We vary the biaxial strain in the (001) plane for SiGe2SnO8 (Pmmm). The goal is a strain normal to the plane of -0.582 %, within 0.070 %. The calculations use rigid-ion Morse in LAMMPS. The calculations can be done only at -1.5, -0.75, +0.75 and +1.5 %.

We begin with -0.75 %. This gives 0.335 %. The last result was too high. The next step follows from the fact that a crystal that is stretched in a plane usually gets thinner across it. We therefore try +0.75 %. The run gives -0.321 %. By a straight line through the last two points, the target lies at about +1.35 %. We run at +1.5 %, the nearest setting. This gives -0.627 %. The result agrees with -0.582 % within the tolerance. The search ends after three runs.